The aim here is to find the share of Zr replaced by Hf at which the lattice parameter a of ZrWN2 (P-6) reaches 5.1693 Å, within 0.0010 Å. Calculations with MACE-MPA-0 in MACE provide the answer. Because runs can only be performed at 0, 33.3, 66.7 and 100 %, the question comes down to choosing among these settings.

The first run, at 0 %, gives 5.1764 Å. The search began at the edge of the range, where the result turned out too high. That narrowed the options to settings on one side only, and the following run, with 33.3 %, gives 5.1689 Å. The result sits close enough to the target to count as a hit, and the search finishes after two runs.